**Searching crystals of space group R-3m for a target bulk modulus**

Which of 16 crystals of space group R-3m has a bulk modulus of 28 GPa, within 3 GPa? We calculate the bulk modulus one candidate at a time with LDA in CP2K. We already have the mean nearest-neighbour distance for all candidates from earlier calculations. Here they are:

| candidate | mean nearest-neighbour distance (Å) |
|---|---|
| As3P | 2.4042 |
| Pb2TeS | 2.9900 |
| CdPbSe2 | 2.8610 |
| La2GeBr2 | 3.0313 |
| In2GeTe4 | 2.8958 |
| ZnSiN2 | 1.9708 |
| CaHgO2 | 2.0482 |
| Sb2Te3 | 3.0272 |
| SnSb2Te2Se2 | 2.9416 |
| GeBi2Se4 | 2.7738 |
| Cd2SeS | 2.7289 |
| Sn2TeS | 2.9348 |
| KScTe2 | 3.0219 |
| Ge2TeS | 2.7475 |
| CdSnF4 | 2.3352 |
| La2Se3 | 2.9121 |

Earlier results for crystals of space group R-3m show that those with a larger mean nearest-neighbour distance mostly have a lower bulk modulus, which helps choose where to look next.

The search begins with As3P. Its bulk modulus is 63 GPa. The result is too high, so the next mean nearest-neighbour distance should be larger. Cd2SeS has 2.7289 Å. It gives 81 GPa. The step to Cd2SeS went against expectations and away from the target. The mean nearest-neighbour distance alone does not decide the outcome, and we continue from here. Being too high, this points towards a larger mean nearest-neighbour distance. The candidate La2GeBr2, with a mean nearest-neighbour distance of 3.0313 Å, gives 29 GPa. That matches the target of 28 GPa, and the search ends after three runs.